For Zn2CuAu (Heusler), the strain along [111] under uniaxial stress that brings the uniaxial stress to -0.9 GPa within 0.2 GPa was sought through calculations with SevenNet-l3i5 in SevenNet 0.13.0. Only the values -2, -1, +1 and +2 % can be sampled in the calculations.

At +1 %, the first calculation yielded 0.5 GPa. The result up to this point was too high. This, together with the fact that more stretching needs more tensile stress, led to -1 % being calculated next, and -0.6 GPa was obtained.

By a linear estimate, the target is reached at about -1.5 %. The run at the nearest setting, -2 %, yielded -1.4 GPa. No setting was found to meet the target. Results for -2 % and -1 %, which are adjacent among the available settings, enclose -0.9 GPa, yet both lie outside the tolerance. Linear interpolation places the target near -1.4 %. The closest result, -0.6 GPa, was obtained for -1 %.